At which pressure does the volume per atom of TaWMo2C4 (P3m1) reach 10.534 Å³, within 0.007 Å³? Calculations with r2SCAN in VASP 6.6.1 answer the question. Calculations are available only at 0, 1.5, 3 and 4.5 GPa.

The calculation at 0 GPa, the first in the series, gives 10.671 Å³. So far the value is too high. It is known that pressure lowers the volume per atom, and this points to 3 GPa as the next setting. The calculation there gives 10.581 Å³.

The last two runs, joined by a straight line, point to about 4.6 GPa. The nearest setting on offer is 4.5 GPa. It gives 10.538 Å³. The target is reached within the tolerance, and the search finishes here.